# Finding the share of Sr replaced by Ca that gives SrO (rock salt) a chosen lattice parameter a

For SrO (rock salt), the lattice parameter a depends on the share of Sr replaced by Ca. The search seeks a lattice parameter a of 5.00 Å, within 0.02 Å. The calculations use the unnamed code with r2SCAN. Calculations are available only at 0, 25, 50, 75 and 100 %.

The search starts at 25 %. This gives 5.08 Å.

The result is too high. A second run at 50 % shows the direction. It gives 5.00 Å. The value is within the tolerance of the target, so the search stopped.